Searching among crystals of space group P4/mmm for a chosen formation energy

Which of these 9 crystals of space group P4/mmm has a formation energy of −3.15 eV/atom, within 0.10 eV/atom? To find out, we calculate the formation energy candidate by candidate, with PBEsol in VASP. Before starting, it helps to recall the mean nearest-neighbour distance of the candidates, known from earlier calculations:

<table>
<tr><th>candidate</th><th>mean nearest-neighbour distance (Å)</th></tr>
<tr><td>NbAlRh2</td><td>2.61</td></tr>
<tr><td>BaZrIn6</td><td>3.19</td></tr>
<tr><td>K2AlF5</td><td>2.06</td></tr>
<tr><td>SmY</td><td>3.52</td></tr>
<tr><td>BaNa4S2Br2</td><td>2.81</td></tr>
<tr><td>La2VCoSe6</td><td>2.54</td></tr>
<tr><td>Ba3ZrNb2O9</td><td>2.22</td></tr>
<tr><td>TaVFe2</td><td>2.47</td></tr>
<tr><td>YPtSn2</td><td>3.09</td></tr>
</table>

Earlier results for crystals of space group P4/mmm show that those with a larger mean nearest-neighbour distance mostly have a higher formation energy. We use this to guide the choice of candidates.

For SmY, the first crystal we calculate, the formation energy is 0.04 eV/atom. We are above the target, and a crystal with a smaller mean nearest-neighbour distance comes next: Ba3ZrNb2O9, at 2.22 Å. Its result is −3.11 eV/atom. That matches the target of −3.15 eV/atom, so this is the crystal we wanted, and the search is complete after two runs.